At what isotropic strain does MgSe (rock salt) have a pressure of 6.71 GPa, within 0.60 GPa? PBE runs in the unnamed plane-wave code are used to find out. Runs are possible only at -3, -2, -1.5, -1, -0.5, +0.5, +1, +2 and +3 %.

The first run, at -1 %, gives 1.95 GPa.

Current value: too low. It is known that compressing the lattice raises the pressure. Accordingly, -3 % comes next and gives 6.70 GPa. Close enough to 6.71 GPa. The search stops after two runs.